Finding the strain along [001] under uniaxial stress that gives TaCo3 (Cu3Au type) the density we want

So, for TaCo3 (Cu3Au type): which strain along [001] under uniaxial stress brings its density to 12.791 g/cm³, to within 0.009 g/cm³? We'll work it out with PBEsol, using VASP. Keep in mind that the choices are -1, 0, +1 and +2 %. We can't do a run at any other setting.

First try: +2 %, which gives 12.775 g/cm³.
The value so far is too low, and we know that stretching a crystal usually lowers its density. That points us to +1 %, which gives 12.820 g/cm³.
So the search ends without a match. The settings +1 % and +2 % sit next to each other and bracket 12.791 g/cm³, yet both miss the tolerance. The best we have is +2 % with 12.775 g/cm³, and interpolating linearly puts the target at roughly +1.6 %.